Among 13 crystals of space group P3m1 that contain arsenic, we look for one whose minimum direct gap is 1.13 eV, to within 0.07 eV. Each candidate is calculated separately with PBE, using CP2K 2026.2. We take the crystal structures as relaxed earlier with PBEsol.

The following table shows the mean atomic mass for all candidates, taken as known.

| candidate | mean atomic mass (u) |
|---|---|
| Al5GaAs6 | 54.51 |
| B3BiSbAs | 73.02 |
| AlGa7As8 | 69.65 |
| In3AsP2 | 80.22 |
| Al2BAs3 | 48.26 |
| SrZnCdAs2 | 83.05 |
| Al2SbAs | 62.66 |
| Al3As2P | 43.63 |
| Al2AsP | 39.96 |
| Mg2AsI | 62.61 |
| Al2InAs3 | 65.59 |
| Ga2AsP | 61.34 |
| B3SbAs2 | 50.67 |

Among crystals of space group P3m1 that contain arsenic, a higher mean atomic mass has mostly gone together with a smaller minimum direct gap in earlier results. This helps us decide which candidate to try next.

We start the search with Al2AsP and obtain 1.93 eV. Since the value is too high, the next candidate should have a higher mean atomic mass. We take Al5GaAs6, with 54.51 u, which gives 1.23 eV. The last two results give a linear estimate. The target should lie at a mean atomic mass of about 56.59 u. Among those left, Ga2AsP is closest at 61.34 u. It yields 0.87 eV. So the search ends without a match. Taking the results so far together with the rule that guided the search, the crystal we want should have a mean atomic mass between 54.51 u and 61.34 u, yet none of the candidates we have not tried falls in that range. The closest we came was Al5GaAs6, at 1.23 eV.